We look for the strain along [11-20] under uniaxial stress that brings the band gap of ScAlMgO4 (R3m) to 4.18 eV, within 0.01 eV, using PBEsol calculations in VASP. The accessible settings are limited to -1.6, -0.8, 0, +0.8 and +1.6 %.

At 0 % the first run gives 4.25 eV.

The value is above the target, but one run cannot show the direction. At +1.6 % the result is 4.18 eV. The result is close enough to 4.18 eV, and the search is complete after two runs.